I am looking for the biaxial strain in the (11-20) plane at which the volume per atom of Zn (hcp) comes to 14.27 Å³ (within 0.05 Å³), using PBEsol in the unnamed code. My runs are restricted to 0, +1.5, +3 and +4.5 %.

My first calculation was at +1.5 %. The result is 14.60 Å³. The value so far was too high. Since stretching a crystal usually gives it more volume, I moved to 0 %, on the side this points to, and obtained 14.25 Å³. With that, the target of 14.27 Å³ is met within the tolerance, after two runs in total.